## Which pressure gives PtSi (Pnma) the volume per atom we want?

The task is to find the pressure at which PtSi (Pnma) has a volume per atom of 14.306 Å³, within 0.040 Å³. I use r2SCAN in VASP for the calculations. You can choose among 0, 4, 8 and 12 GPa, since these are the settings at which runs can be done.

Starting at 0 GPa, I obtain 15.096 Å³. With the value too high, I look at what we know: pressure lowers the volume per atom. This points me to 4 GPa, and that run gives 14.798 Å³.

Drawing a straight line through the last two results, I expect the target near 10.6 GPa. I run the closest available setting, 12 GPa, and get 14.295 Å³. This is within the tolerance of the target, so I stop here after three runs.